With PBE0@PBE in GPAW, 10 crystals of space group R-3m are calculated one at a time until a band gap within 0.20 eV of 5.74 eV is found. Before these calculations, all structures were relaxed with PBEsol.

The mean atomic mass of each candidate is already known and is listed below.

| candidate | mean atomic mass (u) |
|---|---|
| MgGeN2 | 31 |
| RbLaSe2 | 96 |
| K2BrCl | 48 |
| Cs4HgP2 | 113 |
| YTlS2 | 89 |
| CsLuF4 | 64 |
| Ge2TeSe | 88 |
| CsYTe2 | 119 |
| NaTlF2 | 66 |
| MgCN2 | 16 |

Earlier work on crystals of space group R-3m shows that a higher mean atomic mass is mostly found together with a smaller band gap, and this is used to direct the search. The calculation of CsYTe2, as first candidate, yields 2.60 eV. Since the value lies below the target, Ge2TeSe is chosen for its lower mean atomic mass of 88 u. Its result is 0.85 eV. The result for Ge2TeSe moved away from the target, contrary to the working rule, so the mean atomic mass is not all that counts. The search continues. Since the value lies below the target, MgGeN2 is chosen for its lower mean atomic mass of 31 u. Its result is 4.34 eV. Too low. Moving to a lower mean atomic mass, the search takes MgCN2, whose mean atomic mass is 16 u, and obtains 5.81 eV. The result matches the target of 5.74 eV, so this crystal is the one looked for, found after four runs.